At what biaxial strain in the (001) plane would the band gap of KSrHfBiO6 (F-43m) reach 3.06 eV, within 0.02 eV? Calculations with HSE06@PBE in GPAW were used to find out. The atomic positions and cells came from an earlier relaxation with PBEsol. Only a fixed set of settings was available for the simulations: 0, +0.75, +1.5 and +2.25 %.

The initial run was made at 0 % and gave 3.39 eV. Since the first run, at one end of the settings, had landed too high, the remaining candidates all lay on one side of it. The calculation at +0.75 % followed and returned 3.23 eV.

The last two runs, joined by a straight line, pointed to roughly +1.55 %. At +1.5 %, the closest setting on offer, the result was 3.07 eV. The run at +1.5 % gave 3.07 eV, close enough to 3.06 eV, and the search ended after three runs.

All of these runs are collected in the following table, in the order they were carried out.

| strain (%) | band gap (eV) |
|---|---|
| 0 | 3.39 |
| 0.75 | 3.23 |
| 1.5 | 3.07 |